# Search among crystals of space group P3m1 that contain sulfur for a target shear modulus

The question was which of 10 crystals of space group P3m1 that contain sulfur has a shear modulus of 21 GPa, within 1 GPa. We calculated the shear modulus for one candidate at a time with PET-OMAD-S in UPET 0.3.1.

The mean nearest-neighbour distance of each candidate was already known from earlier calculations and is listed below.

\begin{tabular}{lr}
\hline
candidate & mean nearest-neighbour distance (Å) \\
\hline
Cd4TeSe2S & 2.62 \\
Zn2CdHgSe2S2 & 2.40 \\
Cd2TeS & 2.60 \\
Hg2TeS & 2.61 \\
ZnCd2HgSe2S2 & 2.48 \\
Mg3Zn3TeS5 & 2.38 \\
Mg2HgS3 & 2.46 \\
Mg3Cd3Se2S4 & 2.50 \\
Zn2TeS & 2.42 \\
Zn3Be2Hg3S8 & 2.28 \\
\hline
\end{tabular}

Earlier results had shown that, for crystals of space group P3m1 that contain sulfur, the mean nearest-neighbour distance and shear modulus mostly move in opposite directions, a larger mean nearest-neighbour distance going with a lower shear modulus. This informed the choice.

For Cd4TeSe2S, the first candidate, the result was 15 GPa. Too low. The next candidate, Mg3Cd3Se2S4, had a smaller mean nearest-neighbour distance of 2.50 Å and came out at 16 GPa. The result fell short of the target, so we went to Zn2CdHgSe2S2, whose mean nearest-neighbour distance of 2.40 Å is smaller. It gave 21 GPa. The result was within the tolerance, and the search ended with this crystal.